# Finding a crystal with a given shear modulus among crystals that contain zinc

Here it is shown how one of 10 crystals that contain zinc can be found with a shear modulus within 3.0 GPa of 43.2 GPa. Each calculation is made with PBE in the unnamed code and covers a single candidate.

From earlier calculations, the mean nearest-neighbour distance is already available for every candidate. These values are shown below.

```
candidate,structure,mean nearest-neighbour distance (Å)
K4ZnAsP,R3m,2.89
Zn3Hg3Te2Se3S,P31m,2.56
TaZnB4,Pmmm,1.99
ZnSiN2,P3m1,1.79
ZnO,P6_3mc,2.00
ZnHg2Te3,C2,2.71
ZnCdO2,P-6m2,2.15
ZnSiP2,I-42d,2.30
Zn3Cd2Te3Se2,R3m,2.66
ZnBe3Te2S2,R3m,2.29
```

Among crystals that contain zinc, a larger mean nearest-neighbour distance has mostly been found together with a lower shear modulus in earlier results. The search is guided by this rule. The calculation is first made for ZnCdO2, giving 26.9 GPa. This result is too low, so a crystal with a smaller mean nearest-neighbour distance is chosen next: TaZnB4, whose mean nearest-neighbour distance is 1.99 Å. It gives 124.4 GPa. By a linear estimate through the last two points, a mean nearest-neighbour distance of about 2.12 Å would be needed. Of the candidates not yet calculated, ZnO comes nearest, at 2.00 Å, and its result is 41.3 GPa. This crystal is therefore the one that was looked for, and the search is complete.